At which share of Ta replaced by Sn does the lattice parameter a of Ta2O5 (Cmmm) reach 3.886 Å, within 0.002 Å? We answer this with PET-OMat-S calculations in UPET. The choice is limited to 0, 8.33, 12.5 and 25 %. A run at a setting in between is not possible.

We begin with 8.33 % and obtain 3.880 Å.
The value is too low. We do not yet know the direction, so a second run is made at 12.5 %. The result is 3.886 Å.
This is close enough to 3.886 Å. The search ends after two runs.